The ionisation energy of ZnSiN2 (P3m1) is to be brought to 5.07 eV, within 0.03 eV, by choosing the thickness of a film with (11-20) faces. Calculations use PW91 in GPAW. The geometries used here come from an earlier relaxation with r2SCAN. Only the settings 4.6, 6.1, 7.6 and 9.1 Å are available for calculation.

Run 1 is at 4.6 Å and gives 5.60 eV. At the starting setting, which lies at one end of the range, the value came out too high. All remaining candidates lie on one side of this setting. Of these, 6.1 Å was run next. Its result is 5.38 eV. The last step went the right way but not far enough. The next run, further on at 7.6 Å, gives 5.17 eV. A larger step in the same direction is needed. The run at 9.1 Å gives 5.08 eV. This result matches the target of 5.07 eV within the tolerance. The search ends here, after four runs.